Finding the share of Rb replaced by Cs that gives RbAsO2 (Pbcm) a chosen lattice parameter b

Let me now determine at which share of Rb replaced by Cs the lattice parameter b of RbAsO2 (Pbcm) equals 7.8042 Å to within 0.0300 Å. I calculate it with r2SCAN, running VASP. For this question I work with the settings 0, 25, 50, 75 and 100 % only, because those are the ones at which a run can be done.

At 75 % I obtain 8.1859 Å. Too high, then. I do not yet know which way to move, so I try 50 %, which gives 8.0518 Å.

From a straight line through the two latest points I estimate about 4 %. So I run at 0 %, the nearest setting available, and find 7.8026 Å. That meets the target 7.8042 Å within the tolerance, and I stop.

Here I summarise all of the runs above, keeping the order in which I made them.

| share replaced (%) | b (Å) |
|---|---|
| 75 | 8.1859 |
| 50 | 8.0518 |
| 0 | 7.8026 |